This entry searches 14 crystals of four elements for one with a minimum direct gap of 0.543 eV, within 0.100 eV. Candidates are calculated one by one with r2SCAN in GPAW 26.7.0. Structures were relaxed with PBEsol before these calculations.

Known mean atomic mass for each candidate:

| candidate | structure | mean atomic mass (u) |
|---|---|---|
| SrLaGaO4 | I4mm | 51 |
| ZnCdHg2Te4 | P-42m | 136 |
| Li2Co3SbO8 | R-3m | 31 |
| SrAlGeH | P3m1 | 47 |
| Na2LiAlH6 | Fm-3m | 9 |
| TlGeI2Br | Cm | 122 |
| RbGeI2Br | Cm | 98 |
| Al2GaIn3P6 | P3m1 | 54 |
| Ca2TiSnO6 | P4/mmm | 34 |
| Mg6TeSe3S2 | P3m1 | 48 |
| AlGa4InN6 | P3m1 | 42 |
| Al4In2As5P | Cm | 62 |
| SnPb2TeSe2 | Imm2 | 136 |
| YGa4InN6 | Cm | 47 |

For crystals of four elements, earlier results indicate that the minimum direct gap is mostly smaller where the mean atomic mass is higher. The search uses this to decide which candidate to try. First candidate: SrAlGeH, with 1.597 eV. Above the target. A higher mean atomic mass is needed, so RbGeI2Br comes next, with 98 u. Its result is 0.859 eV. Linear estimate: a mean atomic mass of about 120 u. Nearest remaining candidate: TlGeI2Br, with 122 u. Result: 0.968 eV. TlGeI2Br goes against the rule of thumb. Its result is further from the target. The mean atomic mass alone does not decide. The search continues. Since the value is too high, the next crystal needs a higher mean atomic mass. ZnCdHg2Te4 has a mean atomic mass of 136 u. Its calculated value is 0.514 eV. This is the one that was looked for, with the target of 0.543 eV met.